Finding a crystal with a wanted maximum gap near the Fermi level among point defects in crystals that contain tin

There are 12 point defects in crystals that contain tin to choose from, and the one wanted has a maximum gap near the Fermi level of 0.88 eV, to within 0.10 eV. Its maximum gap near the Fermi level is found by calculations with PBEsol in the unnamed plane-wave code, done for one candidate after another.

For each candidate, the distance to the site's neighbours has been calculated before, and the values are given in the table below.

| candidate | crystal structure | defect | mean distance to neighbours (Å) |
|---|---|---|---|
| CdSnP2 | I-42d | Ag-doped, cell of 32 atoms | 2.4530 |
| Al4SnO8 | C2/m | Cl-doped, cell of 39 atoms | 2.4317 |
| CaSnO3 | R-3 | 25% Ga | 2.0299 |
| ThPtSn | half-Heusler | Zr-doped, cell of 24 atoms | 2.7783 |
| Si3Ge5Sn2 | C2 | Ga-doped, cell of 30 atoms | 2.4428 |
| Si2SnO6 | C2 | Al-doped, cell of 36 atoms | 1.7519 |
| Si3GeSn2N8 | Pm | In-doped, cell of 28 atoms | 2.0577 |
| WSnO5 | Cm | Hf-doped, cell of 42 atoms | 2.0496 |
| CdSiSnO5 | C2/c | Ga-doped, cell of 32 atoms | 1.8371 |
| SnO2 | I4_1/amd | N-doped, cell of 30 atoms | 2.1173 |
| MgSnAsP | I2_12_12_1 | Ca-doped, cell of 40 atoms | 2.7803 |
| CuSnF6 | P-1 | Pb-doped, cell of 32 atoms | 2.1109 |

For point defects in crystals that contain tin, previous calculations suggest that a larger distance to the site's neighbours usually goes together with a smaller value of the maximum gap near the Fermi level. The search made use of this trend.

The search starts with Pb-doped CuSnF6, which gives 1.48 eV. This is too high, so the next candidate has a larger distance to the site's neighbours: Cl-doped Al4SnO8, with 2.4317 Å. It gives 3.00 eV. Against the rule of thumb, Cl-doped Al4SnO8 gives a value further from the target. So the distance to the site's neighbours is only a rough guide, and more candidates are tried. Since the result is above the target, a crystal with a larger distance to the site's neighbours is chosen next. This is Ca-doped MgSnAsP, whose distance to the site's neighbours is 2.7803 Å, and it gives 0.87 eV. This is within the tolerance of the target, so this crystal is the one that was looked for.